**The lattice parameter a of ZnSnO2 (Pm) as a function of pressure**

To determine the pressure that gives ZnSnO2 (Pm) a lattice parameter a of 4.67 Å (within 0.01 Å), I performed calculations with PBE+D3(BJ) in GPAW. Calculations are available only at the following settings: 0, 2, 4 and 6 GPa.

I started the search at 0 GPa, where the value comes out as 4.78 Å. It is known that pressure usually shortens the lattice parameters. With the current value too high, this points me towards 2 GPa, where the result is 4.72 Å. A linear estimate from the last two results places the target near 3.7 GPa. I therefore ran at 4 GPa, the closest setting available, which gives 4.67 Å. With this result inside the tolerance, no further runs are needed. The search took three runs.